Which of 13 crystals that contain silicon has a density of 4.969 g/cm³, within 0.200 g/cm³? We calculate the density for one candidate at a time, with PET-MAD-S 1.6+D3(BJ) in UPET.

Each candidate's mean atomic mass is known beforehand:

```json
[
  {"candidate": "ZrSiSe", "structure": "P4/nmm", "mean atomic mass (u)": 66.09},
  {"candidate": "Si4PbC5", "structure": "I-4m2", "mean atomic mass (u)": 37.96},
  {"candidate": "La6Ag2SiGeS14", "structure": "P3", "mean atomic mass (u)": 66.61},
  {"candidate": "HfSi2SnO8", "structure": "Pmmm", "mean atomic mass (u)": 40.11},
  {"candidate": "TiSiO4", "structure": "P321", "mean atomic mass (u)": 23.32},
  {"candidate": "SiSn2PbO8", "structure": "Cmmm", "mean atomic mass (u)": 50.06},
  {"candidate": "Zr3SiO8", "structure": "P2/m", "mean atomic mass (u)": 35.81},
  {"candidate": "SiO2", "structure": "I-42d", "mean atomic mass (u)": 20.03},
  {"candidate": "Hf3SiGe2N8", "structure": "Pm", "mean atomic mass (u)": 58.63},
  {"candidate": "SrSiAs2", "structure": "I-42d", "mean atomic mass (u)": 66.39},
  {"candidate": "SiGeN2O", "structure": "Cm", "mean atomic mass (u)": 28.95},
  {"candidate": "SiP2", "structure": "Pbam", "mean atomic mass (u)": 30.01},
  {"candidate": "SiBPN4", "structure": "R3", "mean atomic mass (u)": 17.99}
]
```

The choice is guided by earlier results for crystals that contain silicon: there, a higher mean atomic mass mostly means a higher density.

We start with SrSiAs2. Its density comes out as 4.434 g/cm³. Since the value is too low, we pick La6Ag2SiGeS14, whose mean atomic mass is higher at 66.61 u. The result is 4.891 g/cm³. That matches the target of 4.969 g/cm³, so this crystal is the one sought. The search ends after two runs.